# A search of crystals of space group P-42m for a specified volume per atom

Among 11 crystals of space group P-42m, one is sought whose volume per atom equals 24.68 Å³ within 1.00 Å³. The candidates are calculated one after the other with PBE in the unnamed plane-wave code. For each candidate, the already known mean atomic mass is listed below.

```
candidate       mean atomic mass (u)
LiInO                           45.9
InCuO                           64.8
NaCuAg2I4                      101.2
Li6WSiTe8                       79.6
Si14GeC                         29.9
NaAgO                           49.0
Ga2HgS4                         66.9
Si6GeSn                         45.0
NaCa2LaTi4O12                   31.3
GeSnPb14                       193.3
NaSrLaTi4PbO12                  42.0
```

Among crystals of space group P-42m, a higher mean atomic mass has in earlier results mostly gone with a larger volume per atom, and the search is guided accordingly.

For NaAgO, the first candidate, the calculation gives 19.67 Å³. Since the value is too low, a candidate with a higher mean atomic mass is chosen, namely Ga2HgS4 (66.9 u). The calculation gives 23.61 Å³. To raise the result, the search moves to a higher mean atomic mass: Li6WSiTe8, with 79.6 u, gives 36.55 Å³. The search therefore ends without a match. On the evidence of the results so far and the rule that guided the search, the wanted crystal should have a mean atomic mass between 66.9 u and 79.6 u, yet none of the untried candidates falls within that interval. The closest value obtained was that of Ga2HgS4, at 23.61 Å³.